Selecting a crystal with a prescribed shear modulus from crystals of space group P6/mmm

The search covers 9 crystals of space group P6/mmm and seeks a shear modulus of 201.6 GPa, within 8.0 GPa. The shear modulus of each candidate is calculated separately with PBEsol in Quantum ESPRESSO 7.5.

Earlier calculations give the formation energy of each candidate, listed in the following table.

| candidate | formation energy (eV/atom) |
|---|---|
| LaGa2 | -0.7218 |
| InNi | -0.2117 |
| Mg3TiB8 | -0.3248 |
| MgB2 | -0.1332 |
| NaZn2 | 0.0943 |
| TiB2 | -1.1285 |
| ScB2 | -0.8989 |
| ZrB2 | -1.0842 |
| HfB2 | -1.0836 |

For crystals of space group P6/mmm, earlier results indicate that the formation energy and the shear modulus mostly move in opposite directions: a higher formation energy tends to accompany a smaller value of shear modulus. The choice of candidates follows this.

First, InNi is calculated, giving a shear modulus of 57.6 GPa.

Too low a value calls for a lower formation energy, so HfB2 (-1.0836 eV/atom) follows. It gives 256.0 GPa.

A linear estimate from the last two results puts the target near a formation energy of -0.8445 eV/atom. The nearest remaining candidate is ScB2 (-0.8989 eV/atom), which yields 203.2 GPa.

The crystal therefore meets the requirement, and no further candidate is examined.